The question is which of 14 crystals that contain selenium reaches a density of 6.712 g/cm³ within 0.100 g/cm³. Calculations with MACE-MPA-0+D3(BJ) in MACE 0.3.16 address one candidate at a time.

Candidates, with mean atomic mass as already known:

| candidate | structure | mean atomic mass (u) |
|---|---|---|
| Y4MgZnSe8 | F-43m | 77 |
| ZnSe | wurtzite | 72 |
| BiSb3Te4Se2 | Cm | 124 |
| Bi2TeSeS | Pm | 131 |
| As4Te4SeS | P2/m | 92 |
| ScSiSe3 | R-3 | 62 |
| Cu2WSe2S2 | Fmm2 | 76 |
| Sn5Se7S3 | Cm | 83 |
| MgZnSe2 | P3m1 | 62 |
| Zn5Te3Se2 | Cm | 87 |
| SeC2S2N2 | Pnma | 28 |
| Al4Se3S | P3m1 | 47 |
| PtSnSe2S2 | Pm | 89 |
| In4SeS3 | P-6m2 | 79 |

Earlier results for crystals that contain selenium show that those with a higher mean atomic mass mostly have a higher density. This guides the choice of candidates.

SeC2S2N2 is calculated first: 2.329 g/cm³.

Below target. BiSb3Te4Se2, whose mean atomic mass is higher at 124 u, gives 6.769 g/cm³.

This crystal satisfies the search for 6.712 g/cm³. Total: two runs.